In this exercise, we search 11 films with (100) faces that contain tin for one with an electron affinity of 3.06 eV, to within 0.10 eV. Each candidate is calculated separately with PBE in CP2K 2026.2. The atomic positions and cell shapes were relaxed with PBEsol first. The table below lists the band gap for each candidate, taken from earlier calculations.

```
candidate       crystal structure              film  band gap (eV)
SiGe3Sn2(100)                Imm2   4.2 Å, H-capped           1.15
SiGe2Sn(100)               Pmn2_1  10.3 Å, H-capped           0.93
SiGe4Sn(100)                 Imm2   8.2 Å, H-capped           0.77
TiSnO4(100)                 I-4m2             3.8 Å           2.84
Sn4PbSe5(100)              I4/mmm             4.2 Å           1.17
SnSiO4(100)                Pmn2_1             7.4 Å           0.42
Si2Ge2SnC(100)               Imm2             3.6 Å           0.80
SiSn(100)                    Pmma   4.2 Å, H-capped           0.30
Sr2HfSnO6(100)               I4/m             5.7 Å           3.00
SnPb4Se5(100)              I4/mmm             8.6 Å           0.79
GeSnO4(100)                  Cmmm            12.9 Å           0.63
```

We pick candidates with one trend in mind. In earlier results for films with (100) faces that contain tin, a larger band gap mostly came with a smaller electron affinity.

For SnSiO4(100), our first candidate, the calculation gives 6.04 eV.

Too high. Next is Sr2HfSnO6(100), whose band gap is larger, at 3.00 eV. Its result is 2.43 eV.

The last two results, joined by a straight line, point to a band gap of about 2.55 eV. Among those left, TiSnO4(100) is closest at 2.84 eV. It gives 4.93 eV.

This is where the search stops without a match. Going by the results so far and the rule we used to pick candidates, the crystal we want should have a band gap between 2.84 eV and 3.00 eV. None of the untried candidates falls in that window. The closest we got was Sr2HfSnO6(100), with 2.43 eV.